**A search through crystals that contain molybdenum for a wanted minimum direct gap**

The question in this part is which of 15 crystals that contain molybdenum has a minimum direct gap of 1.18 eV, within 0.04 eV, where the minimum direct gap is calculated for one candidate at a time with SCAN in VASP. The geometries were not relaxed as part of these calculations, but had been relaxed beforehand with PBE+D3(BJ).

The following table gives the mean atomic mass of each candidate, which was known before the search.

\begin{tabular}{lrr}
\hline
candidate & structure & mean atomic mass (u) \\
\hline
MoSeS & Imm2 & 69.0 \\
WMo3S8 & P-6m2 & 60.7 \\
Mo4Te2Se3S3 & Pm & 81.0 \\
WMoSe3S & P3m1 & 91.5 \\
W2Mo2Se5S3 & Pm & 87.6 \\
WMoSe2S2 & P-6m2 & 83.6 \\
Mo2SeS3 & Cm & 61.2 \\
WMoTe2Se2 & P-6m2 & 115.5 \\
Mo4Se5S3 & Pm & 72.9 \\
Mo4Te3Se5 & P3m1 & 96.8 \\
Mo2TeSeS2 & P3m1 & 77.1 \\
W2Mo2Se3S5 & P3m1 & 79.7 \\
WMoTeSe3 & P3m1 & 107.4 \\
WMoS4 & Cm & 68.0 \\
MoSe2 & P6\_3/mmc & 84.6 \\
\hline
\end{tabular}

Earlier results for crystals that contain molybdenum show that those with a higher mean atomic mass mostly have a smaller minimum direct gap, and this trend was used to guide the choice of candidates.

Starting with WMo3S8, the minimum direct gap comes out as 1.66 eV.

As this is too high, a crystal with a higher mean atomic mass was needed, so W2Mo2Se3S5 (mean atomic mass of 79.7 u) came next and gave 1.15 eV.

As this falls within the allowed deviation from 1.18 eV, this crystal is the one that was sought, and the search stopped here.